We determine the strain along [1-100] under uniaxial stress at which the uniaxial stress of Si (P6_3/mmc) reaches 0.8 GPa to within 0.2 GPa, using PET-OMat-S calculations in UPET. No settings other than -1, -0.5, +0.5 and +1 % were included in the calculations.

The search begins at -0.5 %, where the value is -0.8 GPa. The result to date is too low. It is established that more stretching needs more tensile stress, so the search continues with +1 %, for which a value of 1.7 GPa is obtained. From a linear estimate through the last two points, the target should lie at roughly +0.46 %. At +0.5 %, the closest available setting, we obtain 0.9 GPa. The result agrees with 0.8 GPa to within the tolerance, so the search ends here, after three runs in total.